Search over biaxial strain in its plane for a given maximum zone-centre phonon frequency without LO shift in B2PN (single layer)

The aim is to find the biaxial strain in its plane at which the maximum zone-centre phonon frequency without LO shift of B2PN (single layer) comes to 1316.3 cm⁻¹, within 10.0 cm⁻¹, using WC calculations in Quantum ESPRESSO 7.5. The accessible settings are limited to -3, -1.5, 0, +1.5 and +3 %, and no intermediate values can be run.

The search starts at +3 %, which gives 1120.3 cm⁻¹. With the first run at the end of the available range and its result too low, all remaining candidates lie on one side. +1.5 % is tried next and gives 1181.7 cm⁻¹. Next, a linear estimate through the last two runs gives about -1.8 %, so the run is made at -1.5 %, the nearest available. It gives 1315.4 cm⁻¹. Here the result falls within the tolerance, which concludes the search.